Which of 16 crystals that contain gallium has a band gap of 0.90 eV, within 0.10 eV? The band gap is calculated for one candidate at a time, with PBEsol in Quantum ESPRESSO 7.5. The formation energy of every candidate is known from earlier calculations. It is listed in the following table.

| candidate | formation energy (eV/atom) |
|---|---|
| GaHgO2 (P6_3/mmc) | -1.21 |
| YSc4GaN6 (P2/m) | -1.67 |
| AlGaInP3 (Pm) | -0.38 |
| YGaIn4N6 (Cm) | -0.37 |
| Al3Ga2SbAs4 (I-4m2) | -0.30 |
| AlGa5P6 (P31m) | -0.43 |
| GaHO2 (R-3m) | -0.80 |
| GaIn3Cd2O8 (R-3m) | -1.56 |
| Al3GaBiAs3 (R3m) | -0.22 |
| Al2GaAsN2 (I-4m2) | -0.55 |
| Ga2BN3 (R3) | -0.60 |
| AlGa2InAs4 (P3m1) | -0.28 |
| ScGa3In2N6 (P31m) | -0.54 |
| Mg2Al3GaO8 (R-3m) | -2.84 |
| AlGaCu2O4 (P-31m) | -1.75 |
| Ga4SbN3 (P3m1) | -0.33 |

Earlier results for crystals that contain gallium show that those with a higher formation energy mostly have a smaller band gap. This trend guided the choice of candidates.

The first candidate is AlGa2InAs4. Its band gap is 0.00 eV. The result is below the target. So the next candidate has a lower formation energy: GaHO2, at -0.80 eV/atom. It gives 1.13 eV. By a linear estimate, the target lies at a formation energy of about -0.69 eV/atom. The nearest candidate left is Ga2BN3 (-0.60 eV/atom). It gives 2.59 eV. The value for Ga2BN3 moved away from the target, against expectation. The formation energy is therefore not the whole story. The search goes on. Since the result exceeds the target, the next candidate should have a higher formation energy. This is Al3Ga2SbAs4 (-0.30 eV/atom), which gives 0.83 eV. This is the crystal that was looked for. No further crystals were checked.